# Determination of the biaxial strain in the (010) plane that yields a prescribed mean nearest-neighbour distance in In2SiGeO7 (Cm)

The aim is a mean nearest-neighbour distance of 1.7820 Å for In2SiGeO7 (Cm), with a tolerance of 0.0006 Å. The required biaxial strain in the (010) plane is located by a series of SevenNet-l3i5 calculations in SevenNet 0.13.0. The settings considered here are restricted to -2.4, -1.2, 0, +1.2 and +2.4 %.

An initial run is made at +1.2 % and results in 1.7774 Å.

It is known that stretching a crystal usually moves its atoms apart. With the current value too low, the calculation was therefore repeated at +2.4 %, which yielded 1.7817 Å.

The search ends at +2.4 %, which gives 1.7817 Å and satisfies the target, after two runs.